Calculations with PBE in GPAW 26.7.0 are used to find out at which strain along [110] under uniaxial stress the minimum direct gap of LiZnP (half-Heusler) equals 1.445 eV, to within 0.007 eV. Runs are available only at the following settings: 0, +0.75, +1.5 and +2.25 %.

The starting point is 0 %, and the result there is 1.492 eV. Because the first run was made at an extreme setting and came out too high, every remaining choice lies on one side of it. The workflow therefore moves to +0.75 %, and this run returns 1.449 eV. With this result inside the tolerance, the workflow stops, having used two runs in total.